Which of 11 crystals that contain cadmium reaches a maximum zone-centre phonon frequency without LO shift of 691 cm⁻¹, within 20 cm⁻¹? To answer this, the maximum zone-centre phonon frequency without LO shift is calculated with MACE-MPA-0 in MACE 0.3.16, one candidate after another.

The volume per atom of each candidate, known from earlier calculations, is listed in the following table.

```
candidate	structure	volume per atom (Å³)
Cd3Ge3Te5S	Pmmm	26.859
Zn2CdTeS2	Imm2	24.946
BeCd3O4	Cm	13.949
MgCd4O5	R-3m	12.797
Ga2CdO4	R3m	12.497
CdAgAuSiS4	I-4	22.661
ZnIn4CdO8	F-43m	13.859
InCd2SbO2	I4/mmm	18.811
CdCu2O3	P3m1	13.217
In2CdSiO6	P4/mmm	12.264
Cd6Mo	Fm-3m	21.891
```

The choice of candidates is guided by earlier results for crystals that contain cadmium, in which the maximum zone-centre phonon frequency without LO shift is mostly lower where the volume per atom is larger.

The search begins with Cd6Mo, whose maximum zone-centre phonon frequency without LO shift comes out as 172 cm⁻¹. With the value too low, the next choice is In2CdSiO6, which has a smaller volume per atom of 12.264 Å³ and gives 952 cm⁻¹. From a straight line through the last two results, the target should correspond to a volume per atom of roughly 15.485 Å³, and the nearest remaining candidate, BeCd3O4 with 13.949 Å³, gives 690 cm⁻¹. This crystal thus meets the target of 691 cm⁻¹, which concludes the search.